For SiSe2 (Ibam), we look for the biaxial strain in the (001) plane that gives a volume per atom of 26.5 Å³ within 0.2 Å³. The volume per atom is calculated with r2SCAN+D3(BJ), using VASP 6.6.1. Only the following settings can be used in a run: -3, -1.5, 0, +1.5 and +3 %.

The first run, at +3 %, gives 29.6 Å³.

At this point the result is too high. It is known that stretching a crystal usually gives it more volume. Applying this, the next setting is 0 %, and the run gives 28.0 Å³.

A straight line through the last two runs reaches the target at about -2.8 %. The nearest available setting is -3 %, and it gives 26.4 Å³.

The value is close enough to the target of 26.5 Å³, so no further run is needed.